The task is to find the pressure at which Al3B5N8 (P3m1) has a lattice parameter c of 25.59 Å, to within 0.07 Å. Calculations with r2SCAN+D3(BJ), performed in VASP, provide the answer. Runs are available at 0, 1, 2 and 3 GPa and at no other settings.

The run at 0 GPa serves as a starting point and gives 27.00 Å. The value obtained so far is too high. Since pressure usually shortens the lattice parameters, the next run uses 1 GPa, which gives 26.44 Å. The result approached the target but did not reach it. The next run, at 2 GPa, gives 25.99 Å. A linear estimate from the last two runs places the target near 2.9 GPa. We therefore run at 3 GPa, the closest setting available, and obtain 25.63 Å. With this value the target of 25.59 Å is met within the tolerance, and the search is finished.